The goal is to find, among 11 sheets that contain selenium, a crystal with an electron affinity of 4.548 eV. A deviation of 0.020 eV is accepted. The electron affinity of each candidate is computed separately with PBE0@PBE in GPAW. Before these calculations, all structures had been relaxed with PBE.

For each candidate, the band gap is already available from earlier calculations. These values are collected in the following table.

| candidate | band gap (eV) |
|---|---|
| Bi4Te2Se3S | 1.87 |
| Bi2Sb4Te3Se6 | 1.70 |
| InBiTe2Se | 1.42 |
| Bi3SbTe2Se4 | 2.02 |
| Sb2SeS2 | 1.81 |
| Sb4Se5S | 1.52 |
| Hf3TeSe2S3 | 2.21 |
| Bi4Te3Se3 | 1.94 |
| WSe2 | 2.68 |
| Hf2Se3S | 2.12 |
| ZrPtSe4 | 2.15 |

Within sheets that contain selenium, the band gaps and electron affinities from earlier results mostly move in opposite directions. A larger band gap thus points to a smaller electron affinity. This guides which candidate is tried next. We start with WSe2. The calculation gives 2.969 eV. Too low, so we move to a smaller band gap. The candidate is InBiTe2Se, at 1.42 eV. The calculation yields 4.548 eV. This crystal meets the requirement. The search ends after two runs.